We want to find the pressure at which Sr2HfMnO6 (P4/mmm) has a maximum atomic spin moment of 2.62 μB, allowing 0.01 μB either way. Each run is a calculation with PBEsol in VASP 6.6.1. Runs are available at 0, 5, 10, 15 and 20 GPa and at no other settings.

Our starting point is 0 GPa, which gives 2.67 μB. The value from the first run, made at the end of the range, is too high. The remaining settings all lie on one side, so 5 GPa comes next. It yields 2.64 μB.

Drawing a straight line through the last two results, we expect the target near 8.3 GPa. We run at 10 GPa, the closest setting we can use, and get 2.62 μB. That is within the tolerance, and no further runs are needed.